## Finding the pressure at which HfO2 (Pca2_1) reaches a set volume per atom

Sought is the pressure that brings the volume per atom of HfO2 (Pca2_1) to 10.87 Å³, to within 0.02 Å³, as calculated with MACE-MPA-0 in MACE. At settings other than 0, 2.5, 5, 7.5 and 10 GPa, no runs are possible.

To begin, 0 GPa is tried, giving 11.25 Å³. Here the value is too high. It is known that pressure lowers the volume per atom, so 2.5 GPa is chosen next. The run gives 11.12 Å³. Drawing a straight line through the last two results puts the target at about 7.3 GPa, so 7.5 GPa is run next and gives 10.88 Å³. Here the result meets the target of 10.87 Å³ within the tolerance, and the search is finished.